# Finding the strain along [110] under uniaxial stress at which SiO2 (P4_32_12) has the desired uniaxial stress

To find the strain along [110] under uniaxial stress at which SiO2 (P4_32_12) has a uniaxial stress of −0.548 GPa (within 0.100 GPa), I ran PBE calculations in GPAW. We can run the calculations at -2, -1, +1 and +2 % and at no other setting.

Starting at +1 %, the result is 0.557 GPa.

So far the value is too high. The next setting follows from the fact that more stretching needs more tensile stress, which points to −1 %. Its result is −0.547 GPa.

That is within the tolerance, so the search stops here.